## The pressure that gives HgSnTeSe (Ima2) a chosen volume per atom

The search varies the pressure until the volume per atom of HgSnTeSe (Ima2) matches 25.549 Å³ within 0.300 Å³, using PBE in CP2K 2026.2. Runs are possible at 0, 1.5, 3 and 6 GPa only.

A first run at 3 GPa returns 27.185 Å³.

So far the result is too high, and pressure lowers the volume per atom. The next run therefore uses 6 GPa and yields 25.561 Å³.

This meets the target of 25.549 Å³ within the tolerance, so no further run follows.